# Share of Pb replaced by Sn as a control parameter for the lattice parameter a of PbS (rock salt)

The lattice parameter a of PbS (rock salt) was calculated with GPAW 26.7.0 at the PBEsol level for several values of the share of Pb replaced by Sn, until a value of 5.9027 Å was reached within 0.0090 Å. The search is limited to the values 0, 25, 50, 75 and 100 %, at which calculations can be performed.

The search was started at 100 %, where 5.7279 Å was found. The first run was performed at an end of the range of settings and fell short of the target. The remaining candidates therefore lay on one side only, and the calculation was repeated with 50 %, giving 5.8166 Å. A linear estimate from the previous two runs suggests 1 %. Accordingly, 0 % was chosen as the nearest available setting, yielding 5.9001 Å. This result agrees with the target within the tolerance, so that no further runs were required.